The uniaxial stress of Mg2GeO4 (P-3m1) depends on the strain along [11-20] under uniaxial stress. Target: -1.122 GPa, tolerance 0.200 GPa. Each run is a PBE calculation in VASP. The run grid is fixed at -1.6, -0.8, +0.8 and +1.6 %. Points between these settings cannot be run.

We begin at +1.6 % and get 1.840 GPa.

It is known that more stretching needs more tensile stress. The value is too high, so -0.8 % is the next setting. It gives -1.018 GPa.

This falls within the tolerance, and the search is done.